**Data on crystals of four elements: selection by band gap**

Which of 9 crystals of four elements has a band gap of 3.37 eV, within 0.10 eV? The band gap is calculated for one candidate at a time, with rev-vdW-DF2 in CP2K. All calculations were performed on structures previously relaxed with r2SCAN. The candidates are listed below together with their known mean atomic mass.

```
candidate   structure  mean atomic mass (u)
ReMoTe2S2        Imm2                   100
PdPtTe2S2        P2/m                   103
Zr2HfTiO8       I-42m                    45
Ba3CaNb2O9   P6_3/mmc                    52
AlGa4BN6         P3m1                    33
Ta2Nb3C2N3       Amm2                    71
TaCu3Se2S2       Cmm2                    74
TaCu3Se3S         R3m                    80
Zr2Hf2CN2          P2                    83
```

Among crystals of four elements, a higher mean atomic mass has mostly been found together with a smaller band gap in earlier results, and the selection was guided accordingly. The search begins with ReMoTe2S2, which gives 0.00 eV. Since the value is too low, a candidate with a lower mean atomic mass is chosen. Zr2HfTiO8 (45 u) gives 3.42 eV. The target of 3.37 eV is matched within the tolerance by this crystal, and the search was closed after two runs.